Selecting a crystal from the crystals that contain aluminium by its bulk modulus

Calculations with MACE 0.3.16 at the MACE-MPA-0 level were carried out candidate by candidate to find which of 8 crystals that contain aluminium has a bulk modulus of 191.9 GPa within 6.0 GPa. For each candidate, the table below gives the formation energy obtained in earlier calculations.

\begin{tabular}{lrr}
\hline
candidate & structure & formation energy (eV/atom) \\
\hline
AlGa4As5 & R3m & -0.38 \\
YAlO3 & cubic perovskite & -3.34 \\
Ti2AlN3 & P6\_3mc & -1.39 \\
Al3Sb2As & P3m1 & -0.24 \\
Al2GaB3Sb6 & P3m1 & 0.25 \\
TaAl5Rh4 & P4/mmm & -0.92 \\
AlGaIn2Sb4 & Pmm2 & -0.14 \\
Sc8AlInN10 & P-1 & -1.63 \\
\hline
\end{tabular}

Among crystals that contain aluminium, a higher formation energy has mostly gone with a lower bulk modulus in earlier results, and the choice of candidates is guided by this. The first candidate is AlGaIn2Sb4, with a calculated bulk modulus of 45.6 GPa. Since the result falls short of the target, we moved to a lower formation energy and calculated Sc8AlInN10 (-1.63 eV/atom), obtaining 198.8 GPa. On a linear estimate, the target should be met at a formation energy near -1.56 eV/atom. Ti2AlN3, with a formation energy of -1.39 eV/atom, is the nearest of the remaining crystals and gives 190.8 GPa. With this result, the search has found the crystal it was looking for, after three runs.